Target: a volume per atom of 9.49 Å³ for Al3InN4 (I4/mmm), within 0.01 Å³. To get there, the strain along [001] under uniaxial stress is changed and each run is calculated in VASP 6.6.1 with PBEsol. Runs can be done only at -1.2, 0, +1.2 and +2.4 %.

First run at +2.4 %: 9.63 Å³. Stretching a crystal usually gives it more volume. With the value too high, that points to +1.2 % as the next setting. Result: 9.58 Å³. On a linear estimate the target lies at about -1.0 %. The closest setting that can be run is -1.2 %: 9.49 Å³. That is within the tolerance of the target, so the search stops here.